Searching crystals of space group Immm for a target transverse speed of sound

Calculations with PBEsol in GPAW are run on one candidate at a time to find which of 10 crystals of space group Immm has a transverse speed of sound of 3.500 km/s, within 0.100 km/s. The table below shows the volume per atom of every candidate, as known from earlier calculations.

| candidate | volume per atom (Å³) |
|---|---|
| Si2GeSnO8 | 9.34 |
| Hf2GeSnO8 | 11.69 |
| Sn3Se2S | 25.30 |
| LuTa2AlO8 | 11.56 |
| Ge3Se2S | 20.62 |
| KC | 25.18 |
| Li9Bi2Sb | 18.13 |
| Cs2PtS2 | 27.99 |
| Li9BiSb2 | 17.67 |
| ScHfB4 | 9.77 |

The choice of candidates followed a trend seen in earlier results for crystals of space group Immm, where a larger volume per atom mostly comes with a lower transverse speed of sound.

For Li9Bi2Sb, the first crystal tried, the result is 2.298 km/s.

That result is too low, so the next candidate is a crystal with a smaller volume per atom: Hf2GeSnO8, whose volume per atom is 11.69 Å³. It gives 3.560 km/s.

With this the search ended, since this crystal meets the target of 3.500 km/s, after two runs in total.